Calculations with PBEsol in VASP 6.6.1 are used to find the biaxial strain in the (001) plane at which PdPt3Mo2 (Pmm2) has a density of 16.118 g/cm³. A deviation of up to 0.030 g/cm³ is accepted. A run can be set up at -1, 0, +1 and +2 %, but not at any other setting.

Starting at +1 %, the calculation gives 16.331 g/cm³. The current result is too high, and stretching a crystal usually lowers its density. The search therefore continues with +2 %, which gives 16.106 g/cm³. This meets the target. At +2 % the value is 16.106 g/cm³, close enough to 16.118 g/cm³. It took two runs. By interpolation, the setting for exactly 16.118 g/cm³ is about +1.95 %.